The question here is at which pressure the lattice parameter c of Al2GaBAs4 (Cm) comes within 0.0080 Å of 6.6167 Å. I answered it with PET-MAD-S 1.6 calculations in UPET. The answer has to come from runs at 0, 1, 2 and 3 GPa, as I cannot run at any other setting.

I started at 0 GPa, which gives 6.6334 Å. The current value is too high. From physics, pressure usually shortens the lattice parameters. The next setting is therefore 2 GPa, and there the value is 6.5391 Å. Since the target falls between the results at 0 GPa and 2 GPa, the next run was at 1 GPa, between the two. The result is 6.5931 Å. No available setting meets the target. The results for the neighbouring settings 0 GPa and 1 GPa enclose 6.6167 Å, yet both fall outside the tolerance. I list 0 GPa as the closest, with 6.6334 Å, and linear interpolation between the two gives about 0.4 GPa.